# Finding a crystal with a set volume per atom among crystals of two elements

The target is a volume per atom of 32.2 Å³, within 1.0 Å³. The candidates are 13 crystals of two elements. Each run uses PBE in VASP 6.6.1 on one candidate.

The candidates and their known mean atomic mass are listed below.

```
candidate  structure  mean atomic mass (u)
SnTe3           P4mm                 125.4
Zn4Tl          Pm-3m                  93.2
Bi2S3          P-6m2                 102.8
MgH2            Immm                   8.8
Zr2H3         P4/mmm                  37.1
Bi2Te3           R3m                 160.2
Be2H          P4/mmm                   6.3
OsH6          P4/mmm                  28.0
LiY        CsCl type                  47.9
GeSe3         I4/mmm                  77.4
Be2Se3         P-6m2                  51.0
ZrS               P1                  61.6
SnS             Cmcm                  75.4
```

For crystals of two elements, earlier results link mean atomic mass and volume per atom. A higher value of one mostly comes with a higher value of the other. The choice of candidates follows this.

Bi2Te3 is calculated first. It gives 34.1 Å³. Too high a value calls for a lower mean atomic mass. The next candidate is Bi2S3, at 102.8 u. The result is 27.3 Å³. This result is too low. A crystal with a higher mean atomic mass is therefore next. This is SnTe3, with a mean atomic mass of 125.4 u. It gives 32.2 Å³. This is within the tolerance. This crystal is the one sought.